Our target is a volume per atom of 15.98 Å³ for WMo (Cmme), within 0.03 Å³. We vary the biaxial strain in the (100) plane and calculate each setting with EAM in LAMMPS. At present the workflow accepts just the settings 0, +1, +2 and +3 %.

The first result is 15.78 Å³, at 0 %. The last run leaves the value too low. It is known that stretching a crystal usually gives it more volume. Accordingly, the next run takes +2 %, giving 16.18 Å³. The last two runs define a straight line that meets the target at roughly +1.0 %. We take +1 %, the nearest available setting, and obtain 15.98 Å³. This is within the tolerance, so the search ends.